### Finding the right biaxial strain in the (0001) plane for the mean nearest-neighbour distance of Zr (hcp)

The question was at which biaxial strain in the (0001) plane the mean nearest-neighbour distance of Zr (hcp) reaches 3.1935 Å, to within 0.0007 Å. I've tried to answer it with r2SCAN calculations in the unnamed code. We can run at -1, 0, +1 and +2 %, but not at anything in between or beyond those.

I started at 0 %, which gave 3.1887 Å. Since the result is below the target and one run says nothing about the direction, I ran a second calculation at -1 %, which came to 3.1940 Å. That falls within the tolerance, so no further runs were needed.